# The shear strain between [100] and [001] that gives BaSrZr2O6 (P4/mmm) a chosen minimum direct gap

Task: find the shear strain between [100] and [001] at which the minimum direct gap of BaSrZr2O6 (P4/mmm) reaches 5.74 eV, within 0.02 eV. Calculations with PBE0@PBE in GPAW 26.7.0 answer this. Before these calculations, all structures had been relaxed with PBEsol. Runs are possible only at 0, +2.25, +4.5 and +6.75 %.

A first calculation at 0 % returns 6.14 eV. Already at an end of the range, the first run gave a value that is too high. That leaves settings on one side only. Next is +4.5 %, which gives 5.89 eV. The last two results, joined by a straight line, point to about +7.2 %. At +6.75 %, the closest setting, the value is 5.75 eV. That is within the tolerance of the target, so the search ends.